Search over 14 crystals that contain tungsten. Target density of states near the Fermi level: 0.291 states/eV per atom within 0.030 states/eV per atom. Each candidate is a separate HSE06 calculation in the unnamed code.

The following table gives the mean nearest-neighbour distance of each candidate. All values come from earlier calculations.

| candidate | structure | mean nearest-neighbour distance (Å) |
|---|---|---|
| TaW | Cmmm | 2.762 |
| CdWN2 | P6_3/mmc | 2.188 |
| W3As4 | I4/mmm | 2.609 |
| Nb4WC2N3 | P-6m2 | 2.206 |
| Ru3W | P6_3/mmc | 2.666 |
| Nb5Co4W | P4/mmm | 2.649 |
| W3N2 | R-3m | 2.160 |
| Pt3Ru3W2 | P-6m2 | 2.700 |
| Pt2WMo | P4/mmm | 2.693 |
| ScWO4 | Cmmm | 1.965 |
| TiTaW2 | Heusler | 2.767 |
| Ir3Ru3W2 | P-6m2 | 2.683 |
| WB | I4_1/amd | 2.099 |
| Ti2Pd3WGe3 | Amm2 | 2.528 |

Known trend for crystals that contain tungsten: mean nearest-neighbour distance and density of states near the Fermi level mostly rise together. The choice of candidates follows this.

The first candidate is Pt3Ru3W2. Its density of states near the Fermi level comes out as 0.540 states/eV per atom. That is too high. Next comes a crystal with a smaller mean nearest-neighbour distance: Ti2Pd3WGe3, at 2.528 Å. It gives 0.469 states/eV per atom. Linear estimate: mean nearest-neighbour distance about 2.097 Å. Closest left: WB, at 2.099 Å. Value: 0.243 states/eV per atom. Drawing a straight line through the last two results gives a mean nearest-neighbour distance of about 2.190 Å. CdWN2, at 2.188 Å, is the nearest candidate left. Its result is 0.054 states/eV per atom. CdWN2 went the wrong way. So the mean nearest-neighbour distance alone does not decide the result. The search continues. Since the result is too low, Nb4WC2N3 is chosen next for its larger mean nearest-neighbour distance of 2.206 Å. The result is 0.297 states/eV per atom. With 0.297 states/eV per atom, Nb4WC2N3 meets the target. Five runs were needed.